Crystals of space group P2/m: selection by volume per atom

Search across 12 crystals of space group P2/m. Target volume per atom: 23.43 Å³ ± 0.80 Å³. Each candidate is run with PET-MAD-S 1.6+D3(BJ) in UPET 0.3.1.

Candidates with their known mean atomic mass:

```
candidate    mean atomic mass (u)
Zr3HfSn4S16                    60
Sb2TeSeS                       96
Si3GeO8                        24
Mo2Se3S                        77
MgZnCl4                        39
ZrHf3Sn4S16                    67
ZrPtS4                         69
Hf3TiS8                        70
Sb4Se3S3                       82
YSc2GaN4                       38
BiSbTeSeS                     114
HfSi3O8                        33
```

Among crystals of space group P2/m, earlier results link a higher mean atomic mass to a larger volume per atom in most cases. The search uses this to pick the next candidate.

Starting with MgZnCl4, the volume per atom comes out as 21.35 Å³. This lies below the target. A crystal with a higher mean atomic mass is tried next: Zr3HfSn4S16, at 60 u. The result is 23.23 Å³. That matches the target of 23.43 Å³, so this crystal is the answer. Search closed after two runs.